A search over the share of Al replaced by In for the volume per atom of AlN (wurtzite)

Using PBEsol as run in VASP 6.6.1, calculations are performed for AlN (wurtzite) at several values of the share of Al replaced by In until its volume per atom lies within 0.300 Å³ of 14.191 Å³. For this question, the available settings are 0, 25, 50, 75 and 100 %. Runs at any setting in between cannot be made.

The initial run is made at 100 % and gives 15.497 Å³. With the first run at an extreme setting and its value too high, all remaining choices lay on one side. Of these, 75 % was taken next. Its result was 14.120 Å³. The value now agrees with the target of 14.191 Å³ within the tolerance, and the search is complete after two runs.